At which biaxial strain in the (100) plane does the mean nearest-neighbour distance of NaZnSiHO4 (P2_12_12_1) reach 1.6063 Å within 0.0005 Å? Determined by calculations with PET-OMAD-S in UPET 0.3.1. Only the settings 0, +0.75, +1.5 and +2.25 % are available for runs.

At 0 % the value is 1.6034 Å. The value so far is too low. Since stretching a crystal usually moves its atoms apart, the next setting is +1.5 %, which gives 1.6098 Å.

By a straight line through the last two runs, the target lies at about +0.68 %. Run at +0.75 %, the nearest available: 1.6064 Å. The search is complete after three runs, as this result lies within tolerance.